This entry records the search for a crystal, among 9 crystals with the zinc-blende structure, with a band gap of 1.10 eV, within 0.05 eV. The band gap is calculated with LDA (VWN) in FLEUR, one candidate at a time. Relaxation of the crystal structures had been carried out beforehand with PBEsol.

The following table lists the candidates together with their mean atomic mass, which is already known.

| candidate | mean atomic mass (u) |
|---|---|
| ZnSe | 72 |
| InBi | 162 |
| GaBi | 139 |
| ZnTe | 96 |
| ZnS | 49 |
| AlSb | 74 |
| ZnO | 41 |
| BiP | 120 |
| TiC | 30 |

For crystals with the zinc-blende structure, previous results show a tendency for the band gap to be smaller where the mean atomic mass is higher. This is used to guide the search.

The search begins with ZnS, for which the calculated band gap is 1.98 eV. With the value too high, ZnTe is chosen next for its higher mean atomic mass of 96 u. The calculation returns 1.10 eV. The deviation from the target is within the tolerance, which identifies this crystal as the one sought.